### Which of the crystals of space group Cmc2_1 has the wanted band gap?

Using PBE in VASP, we calculate the band gap of 12 crystals of space group Cmc2_1 one at a time until one reaches 3.7 eV, within 0.1 eV. The table lists the mean atomic mass of each candidate, which we already know.

\begin{tabular}{lr}
\hline
candidate & mean atomic mass (u) \\
\hline
Ga2InAs3 & 80 \\
Al2InN3 & 35 \\
Pd2As & 96 \\
SiAs2O5 & 32 \\
Al3BN4 & 18 \\
TaVO4 & 49 \\
MgCd2O3 & 50 \\
AlB2N3 & 15 \\
CsKSe3 & 82 \\
Al2InP3 & 44 \\
La2Ti2O7 & 44 \\
Ti2N2O & 28 \\
\hline
\end{tabular}

Among crystals of space group Cmc2_1, a higher mean atomic mass mostly goes with a smaller band gap, according to earlier results. This guides our next pick.

For La2Ti2O7, our first candidate, the band gap is 2.9 eV. Since the value lies below the target, we move to a lower mean atomic mass and take SiAs2O5, at 32 u. It yields 3.1 eV. Too low. A lower mean atomic mass should help, so we try Al3BN4 (18 u) and get 3.7 eV. So this is the crystal we want. The search takes three runs in total.